Crystals of four elements: locating a crystal with a chosen band gap

Target: a band gap of 2.13 eV, within 0.09 eV. Candidates: 10 crystals of four elements. Method: LDA in VASP 6.6.1, one candidate per run. All geometries had been optimized with HSE06 before this work.

We already know the mean atomic mass of all candidates. The table shows it.

```
candidate	mean atomic mass (u)
Mg2CdSeS2 (Cmc2_1)	50.69
Cd4SiGeO8 (P2/m)	48.45
SiGeN2O (Cc)	28.95
Ag2SnTe2Se (Cmc2_1)	111.44
GaCdCuS3 (Cm)	56.98
Mg2AlAgS4 (I-42m)	38.96
Zn2GaNO2 (Cmc2_1)	41.08
InAu2BS4 (I-4)	80.98
Y3BiSe2O4 (Amm2)	69.76
SnPb4TeSe4 (R3m)	139.10
```

This trend holds for crystals of four elements in earlier results: a higher mean atomic mass mostly means a smaller band gap. It guides the next choice. We start with Zn2GaNO2. It gives 1.12 eV. Since the value is too low, we try SiGeN2O. Its mean atomic mass of 28.95 u is lower. The result is 3.90 eV. A linear estimate from the last two results points to a mean atomic mass near 36.67 u. The closest remaining candidate is Mg2AlAgS4 (38.96 u). Its result is 2.19 eV. This is the crystal sought. In total, three runs were made.